## Thickness of a film with (100) faces as a handle on the density of states near the Fermi level of PdIrGe (P4/nmm)

For PdIrGe (P4/nmm), we want the thickness of a film with (100) faces that gives a density of states near the Fermi level of 0.648 states/eV per atom within 0.008 states/eV per atom. Calculations with WC in PySCF settle this. The crystal structures were relaxed beforehand with r2SCAN. Keep in mind that runs can be done only at 3.8, 5.8, 7.7 and 9.6 Å.

At 3.8 Å, the first result is 1.032 states/eV per atom. An extreme setting was used first, and the result was too high. The remaining candidates all lie on one side of it. Next is 5.8 Å, with a result of 0.751 states/eV per atom. The step helped but did not go far enough. At 7.7 Å, further along, the result is 0.645 states/eV per atom. This meets the target of 0.648 states/eV per atom within the tolerance, so no further runs are needed. In total the search took three runs.